### Screening of crystals of four elements for a chosen mean nearest-neighbour distance

This section looks among 12 crystals of four elements for one whose mean nearest-neighbour distance lies within 0.030 Å of 3.140 Å. Each candidate was calculated in turn with PBE in GPAW.

The mean atomic mass of each candidate is already known and is listed below.

```json
[
  {"candidate": "ZrHf2Ti2N5", "structure": "Imm2", "mean atomic mass (u)": 61.40},
  {"candidate": "SrCaCu2O4", "structure": "P4/mmm", "mean atomic mass (u)": 39.85},
  {"candidate": "LiGaSeS", "structure": "P3m1", "mean atomic mass (u)": 46.92},
  {"candidate": "Ti2Ta2CN3", "structure": "Pmm2", "mean atomic mass (u)": 63.96},
  {"candidate": "Al2Ga2InAs5", "structure": "Imm2", "mean atomic mass (u)": 68.28},
  {"candidate": "CaGa2GeTe", "structure": "P6_3mc", "mean atomic mass (u)": 75.95},
  {"candidate": "SrCoSeO2", "structure": "P4/mmm", "mean atomic mass (u)": 51.50},
  {"candidate": "Cs2CuAsI6", "structure": "Fm-3m", "mean atomic mass (u)": 116.57},
  {"candidate": "Ba2HCl2F", "structure": "P-4m2", "mean atomic mass (u)": 60.93},
  {"candidate": "GaAuTeS", "structure": "Pm", "mean atomic mass (u)": 106.59},
  {"candidate": "CrCuWS4", "structure": "P2/m", "mean atomic mass (u)": 61.09},
  {"candidate": "Zr2HfTiO8", "structure": "C222", "mean atomic mass (u)": 44.73}
]
```

The choice was guided by earlier results for crystals of four elements, in which a higher mean atomic mass mostly came with a larger mean nearest-neighbour distance.

1. A first calculation for Ti2Ta2CN3 gave 2.150 Å.
2. The value was too low. Cs2CuAsI6 has a higher mean atomic mass (116.57 u) and gave 3.133 Å.

Its value matches the target of 3.140 Å within the tolerance, so this is the crystal I was looking for.